## Density of states near the Fermi level of InBi (P4/nmm) as a function of share of Bi replaced by Sn

Calculations with revPBE, carried out in SIESTA, are used to find the share of Bi replaced by Sn that brings the density of states near the Fermi level of InBi (P4/nmm) to 0.408 states/eV per atom, within 0.010 states/eV per atom. The crystal structures had been relaxed with PBEsol before these calculations. The data cover the settings 0, 6.25, 12.5 and 25 % and no others.

The first run, at 12.5 %, gives 0.380 states/eV per atom. Too low, and with only one point the trend is unknown. A run at 0 % gives 0.302 states/eV per atom.

With the previous step in the wrong direction, the run at 25 % follows and returns 0.430 states/eV per atom. Between 12.5 % and 25 %, which are neighbours among the available settings, the result passes through 0.408 states/eV per atom, yet neither run lands within the tolerance. The search ends with 25 % as the closest, at 0.430 states/eV per atom. Interpolating linearly gives about 19.5 %.